In this section I try to find which of 12 crystals of space group P2/m has a Fermi velocity of 2.7 ×10⁵ m/s to within 0.2 ×10⁵ m/s, calculating the Fermi velocity of one candidate after another with LDA in SIESTA 5.4.2.

From earlier calculations, the mean nearest-neighbour distance is available for every candidate, as shown in the following table.

| candidate | mean nearest-neighbour distance (Å) |
|---|---|
| CoNi2Cu | 2.41 |
| CoNi2Pd | 2.50 |
| FeNiPd2 | 2.58 |
| FeNiPt2 | 2.60 |
| WMo3 | 2.70 |
| Al2CuPt | 2.59 |
| Al2CuAu | 2.60 |
| Fe2NiPt | 2.53 |
| W3Mo | 2.71 |
| Nb3W | 2.76 |
| Ti3W | 2.66 |
| FeCo2Ni | 2.43 |

Previous results for crystals of space group P2/m reveal a tendency for a larger mean nearest-neighbour distance to accompany a higher Fermi velocity, and the candidates were chosen with this in mind.

The first candidate is WMo3, whose Fermi velocity comes out as 7.3 ×10⁵ m/s. As this is too high, a crystal with a smaller mean nearest-neighbour distance was needed, so CoNi2Pd (mean nearest-neighbour distance of 2.50 Å) came next and gave 2.6 ×10⁵ m/s. Since this result lies within the tolerance, this crystal is the one being looked for, and the search was complete after two runs.